For Bi2Sb2Te3Se3 (single layer), we look for the biaxial strain in its plane at which the band gap comes to 0.618 eV within 0.007 eV. All runs use r2SCAN+D3(BJ) and are done in VASP 6.6.1. We took structures that had already been relaxed with PBE. Runs can be done at -1.6, -0.8, 0, +0.8 and +1.6 %, but not at any setting in between or beyond.

Our starting point is 0 %, which gives 0.656 eV. That is too high, and one run does not show which way to go, so a second run is made at +0.8 %. It gives 0.614 eV. That meets the target of 0.618 eV. The search is complete after two runs.